Which of 9 point defects in crystals that contain tantalum has a defect formation energy of 0.4 eV, within 0.1 eV? The defect formation energy is calculated with PBEsol in Quantum ESPRESSO 7.5, one candidate at a time. Earlier calculations have given the maximum shift of a host atom for every candidate. These values are collected below.

| candidate | crystal structure | defect | max. shift of a host atom (Å) |
|---|---|---|---|
| TaV2 | cubic Laves | Ta vacancy, cell of 23 atoms | 0.07 |
| Ta2NbN3 | P-6 | N vacancy, cell of 35 atoms | 0.10 |
| KTaO3 | cubic perovskite | Ta vacancy, cell of 34 atoms | 0.18 |
| Ta5NbN6 | P-6 | Ta vacancy (site 2 of 4), cell of 35 atoms | 0.09 |
| TaWC2 | Pmm2 | Ta vacancy, cell of 31 atoms | 0.16 |
| TaS2 | – | Ta vacancy, sheet, cell of 35 atoms | 0.14 |
| Ta2NbIr | Heusler | Ir-on-Nb antisite, cell of 32 atoms | 0.02 |
| TaNb2N3 | P-6m2 | C interstitial, cell of 25 atoms | 0.70 |
| TaNbN | P3m1 | N vacancy, cell of 26 atoms | 0.04 |

Earlier results for point defects in crystals that contain tantalum show that a larger maximum shift of a host atom mostly goes with a higher defect formation energy. This is used to guide the choice of candidates. The search is begun with the Ta vacancy in Ta5NbN6, for which 4.3 eV is obtained. The value exceeds the target. Next, the N vacancy in TaNbN is chosen for its smaller maximum shift of a host atom (0.04 Å), and 3.1 eV is obtained. Too high a value calls for a smaller maximum shift of a host atom, and the Ir-on-Nb antisite in Ta2NbIr, with 0.02 Å, is calculated next, yielding 0.4 eV. The crystal looked for is thus identified, its result matching the target of 0.4 eV.